**A target bulk modulus among crystals of space group R3m that contain germanium**

For a set of 11 crystals of space group R3m that contain germanium, the task is to find one with a bulk modulus of 161.82 GPa, within 4.00 GPa. Candidates are calculated one by one with MACE-MPA-0 in MACE 0.3.16. For each candidate, the volume per atom was already available from earlier calculations:

```
candidate	volume per atom (Å³)
TiCoSi2Ge2	15.51
Si9Ge5	21.34
CuGeAsSe	22.43
CuGeSbSe	25.29
GeSnC3	12.67
Si9Ge	20.69
CuGeBiSe	26.67
LiFe6SiGe3	12.68
Zr4NiPt3Ge4	19.19
Si5Ge3Sn2	23.88
Si7Ge7SnC	21.02
```

For crystals of space group R3m that contain germanium, earlier results show that a larger volume per atom mostly goes with a lower bulk modulus, and the choice of candidates followed this trend. Si5Ge3Sn2 is calculated first, with a result of 70.59 GPa. Since the value is too low, the next candidate is LiFe6SiGe3, with a smaller volume per atom of 12.68 Å³. Its result is 119.07 GPa. The value lies below the target. The next candidate, GeSnC3, has a smaller volume per atom of 12.67 Å³ and gives 158.83 GPa. The search stopped here, since this crystal gives the required value within the tolerance.